### GeSn5C4 (R3m): adjusting pressure to reach a chosen volume per atom

We want to find the pressure at which the volume per atom of GeSn5C4 (R3m) reaches 15.82 Å³, within 0.10 Å³. To answer this, we run calculations with LDA in CP2K. We can only run the calculations at 0, 5, 10, 15 and 20 GPa.

The first run, at 0 GPa, gives 17.39 Å³. So far the result is too high. We know that pressure lowers the volume per atom. This points to 10 GPa, which yields 15.85 Å³. Since the value is within the tolerance, the search ends.